To find where the uniaxial stress of Ge (P6_3/mmc) equals 0.7 GPa within 0.1 GPa, we vary the strain along [11-20] under uniaxial stress and calculate each setting with Tersoff in LAMMPS. We compute this quantity only at -1, -0.5, +0.5 and +1 %.

The search begins at -1 %, which yields -1.4 GPa.

So far the value is too low. The known trend that more stretching needs more tensile stress points toward +0.5 %, and the run there produces 0.7 GPa.

With this value inside the tolerance around the target of 0.7 GPa, the search concludes.